For LaFe2BiO6 (R3), the question is at which biaxial strain in the (0001) plane the band gap reaches 2.490 eV, within 0.008 eV. Calculations with HSE06 in the unnamed plane-wave code answer it one run at a time. These calculations start from structures that had already been relaxed, using r2SCAN rather than the method applied here. The calculations can only be carried out at a fixed set of settings, namely -1.6, -0.8, 0, +0.8 and +1.6 %.

Starting at 0 %, the calculation returns 2.435 eV. The value is below the target, but from one run we cannot yet tell which way the setting should change. A second run at -0.8 % gives 2.385 eV. A linear estimate from the last two runs puts the target near +0.88 %. The nearest setting we can use is +0.8 %, and it yields 2.474 eV. Still short of the target, we push on to +1.6 %. The run there yields 2.495 eV. With this, the target of 2.490 eV is met within the tolerance, and no further runs are needed.

Taken together, the runs described above look like this, listed in the order they were performed.

| strain (%) | band gap (eV) |
|---|---|
| 0 | 2.435 |
| -0.8 | 2.385 |
| 0.8 | 2.474 |
| 1.6 | 2.495 |